Target: formation energy of -0.85 eV/atom (tolerance 0.08 eV/atom). Candidates: 11 crystals that contain lithium. Method: PBEsol, VASP, one candidate per run. The volume per atom of each candidate is known from earlier calculations:

```
candidate,structure,volume per atom (Å³)
Li6NbAsO8,P2,8.88
NaLiCrO4,Cmcm,12.47
LiNbSO,C2/m,12.92
Li2ZnSiS4,I-4,19.06
Li7Mg,Im-3m,20.01
Li2Ta3MnO8,R3m,11.30
LiGa2Ag,P2/m,15.71
LiIrS2,P-3m1,15.56
LiAgH2,R-3m,10.12
LiMg2Pt,P6_3/mmc,17.47
Na3Li3P2,Pmmm,25.40
```

Among crystals that contain lithium, a larger volume per atom has mostly gone with a higher formation energy in earlier results, and the search uses this.

First calculated: Li7Mg, with a formation energy of -0.02 eV/atom. Above target. A candidate with a smaller volume per atom is taken: LiIrS2, volume per atom = 15.56 Å³, giving -0.80 eV/atom. With -0.80 eV/atom, LiIrS2 meets the target of -0.85 eV/atom after two runs.